Our goal was a minimum direct gap of 2.908 eV, within 0.007 eV, for Mg4Si2GeSnO12 (P1). The question was which biaxial strain in the (100) plane gave this, and we found out by calculation with PBEsol in Quantum ESPRESSO. We could only run calculations at -1, 0, +1 and +2 %, so we limited the search to these settings.

We began with a run at -1 %, which gave 2.994 eV. We had started at one end of the range, and the result there was already too high. Because no setting lay further out on that side, the search could only continue in the other direction. The next run used +1 % and returned 2.912 eV. That was close enough, and the search ended here.